The aim here is to find the biaxial strain in the (001) plane at which SiO2 (rutile) attains a minimum direct gap of 7.433 eV, to within 0.030 eV. The minimum direct gap is computed with G0W0@PBE in ABINIT. The geometries were taken from an earlier relaxation with PBE. Calculations are available only at the following settings: -1.5, -0.75, 0, +0.75 and +1.5 %.

The first run, at 0 %, gives 7.543 eV. This is too high, and a single run does not show which way to go, so a second run is made at −1.5 %. It gives 7.820 eV. Fitting a straight line to the last two results gives an estimate of about +0.60 %. The nearest available choice is +0.75 %, where the calculation returns 7.415 eV. With the result now inside the tolerance, the search ends. It required three runs in all.

The runs discussed so far are gathered below, arranged in the sequence in which they were performed.

```
strain (%)  minimum direct gap (eV)
0                             7.543
−1.5                          7.820
0.75                          7.415
```